**Choosing among crystals that contain gallium by their effective electron masses**

Problem: find a crystal among 9 crystals that contain gallium with an effective electron mass of 0.040 mₑ, within 0.010 mₑ. Method: calculate the effective electron mass with PBEsol in the unnamed code, candidate by candidate.

We begin from earlier calculations, which give the following minimum direct gap for the candidates.

```
candidate    structure  minimum direct gap (eV)
AlGaInAs3       C222_1                     0.52
GaInAg2O4         C2/m                     0.81
AlGa2Sb3         I-4m2                     0.38
AlGaInN3            Cm                     1.25
KNaGa2Te4         I422                     0.52
Ga3AlN4             Pm                     2.36
AlGa2N3          I-4m2                     2.38
Sc2GaInSiO8         Cm                     3.13
Ga3CuP2S2        P-4m2                     0.68
```

In crystals that contain gallium, as earlier results show, the effective electron mass is mostly larger where the minimum direct gap is larger. This points to which candidate to take.

For the first candidate, Ga3AlN4, the calculation gives 0.206 mₑ. Too high. A smaller minimum direct gap should help, so the next candidate is AlGaInN3, with a minimum direct gap of 1.25 eV. It gives 0.158 mₑ. The result is above the target. We therefore turn to a crystal with a smaller minimum direct gap, namely AlGa2Sb3 (0.38 eV), and obtain 0.028 mₑ. Since the value is too low, we choose AlGaInAs3, whose minimum direct gap is larger, at 0.52 eV. Its result is 0.039 mₑ. With 0.039 mₑ, AlGaInAs3 meets the target. In all, four runs were needed.